The question here is at which biaxial strain in the (001) plane the volume per atom of PdSe2 (Pa-3) reaches 22.099 Å³, within 0.040 Å³. We answer it with calculations using rVV10 in the unnamed code. Calculations are available only at the following settings: 0, +1.5, +3 and +4.5 %.

A first calculation at 0 % yields 21.198 Å³.

At this point the result is too low. It is known that stretching a crystal usually gives it more volume. The search therefore continues with +1.5 %, and the value becomes 21.397 Å³.

The last step went the right way but not far enough, so the next run is at +3 %, further on. It gives 21.707 Å³.

A straight line through the two latest points meets the target at roughly +4.9 %, so the next run is at the nearest available setting, +4.5 %. It yields 22.075 Å³.

That is close enough to the target of 22.099 Å³, and the search ends after four runs.